### Finding the share of S replaced by Sb at which Zn3SeS2 (Cm) reaches a wanted distance to the site's neighbours

At which share of S replaced by Sb does the distance to the site's neighbours of Zn3SeS2 (Cm) reach 2.439 Å, within 0.040 Å? We answer this with PBEsol calculations in VASP. Runs can be performed at 0, 8.33, 12.5 and 25 %, but not at any intermediate setting.

At 0 %, the first result is 2.332 Å. A value that is too low at an end setting leaves only one direction open. Moving that way, we try 8.33 % next and find 2.545 Å. The search ends without a match. Results for 0 % and 8.33 %, two adjacent settings, enclose 2.439 Å but both miss the tolerance. We report 8.33 %, at 2.545 Å, as the closest, and estimate from a straight line that the target would be reached at about 4.2 %.